The target is a strain normal to the plane of -0.857 % for Co5Si3Ge2 (C2/m), with a tolerance of 0.200 %. The setting varied is biaxial strain in the (001) plane. Each run is a PBEsol calculation in the unnamed code. The choice of setting is limited to -1.5, -0.75, +0.75 and +1.5 %.

The first calculation is done at -1.5 %. It gives 2.270 %. The value so far is too high. It is known that a crystal that is stretched in a plane usually gets thinner across it. The next setting is therefore -0.75 %. It gives 1.061 %.

The next setting comes from a straight line through the last two runs, which gives about +0.44 %. The nearest available choice is +0.75 %. The run there gives -0.915 %. That is within the allowed distance from -0.857 %. The search is complete.